The aim is to find, among 15 films with (110) faces that contain nitrogen, one whose density of states near the Fermi level comes to 0.64 states/eV per atom, within 0.03 states/eV per atom. I ran PBEsol in VASP 6.6.1 for one candidate at a time.

From earlier calculations I already have the mean nearest-neighbour distance of every candidate. They are listed here:

```
candidate      crystal structure    film  mean nearest-neighbour distance (Å)
Ti4CN3(110)               P4/mmm  10.6 Å                               2.0619
HfTi2N3(110)              I4/mmm   8.7 Å                               2.0558
HfN(110)               rock salt   9.5 Å                               2.1819
ZrTi2N3(110)              I4/mmm   8.7 Å                               2.0561
Nb2Cr2CN(110)               P4mm   6.4 Å                               2.0100
WMoN(110)                 I4_1md   4.5 Å                               1.9713
Nb2CN(110)                P4/mmm   6.6 Å                               2.1340
Ti2CN(110)                P4/mmm  10.6 Å                               2.0578
MgTaN2(110)               P4/mmm   4.4 Å                               2.0947
V2N(110)                I4_1/amd   5.6 Å                               1.8887
ScN(110)               rock salt  11.1 Å                               2.1565
Hf3AlN(110)                 Cmcm  12.6 Å                               2.2998
HfTiN2(110)               P4/mmm  10.9 Å                               2.1319
InN(110)               rock salt   6.6 Å                               2.2126
ZrTiN2(110)               P4/mmm   6.6 Å                               2.1345
```

The choice of candidates follows earlier results for films with (110) faces that contain nitrogen: there, those whose mean nearest-neighbour distance is larger mostly have a density of states near the Fermi level that is lower.

First I calculated InN(110) and got 0.19 states/eV per atom.

That is too low, so I moved to a crystal with a smaller mean nearest-neighbour distance: HfTi2N3(110), at 2.0558 Å. It gave 0.47 states/eV per atom.

A straight line through the last two results puts the target at a mean nearest-neighbour distance of about 1.9606 Å. Of the candidates left, WMoN(110) comes nearest with 1.9713 Å, and it gave 0.97 states/eV per atom.

Following a straight line through the last two results leads to a mean nearest-neighbour distance of about 2.0271 Å. I ran Nb2Cr2CN(110), the nearest remaining candidate at 2.0100 Å, and obtained 0.65 states/eV per atom.

With this result within the tolerance, the search is over after four runs, and this is the crystal I was after.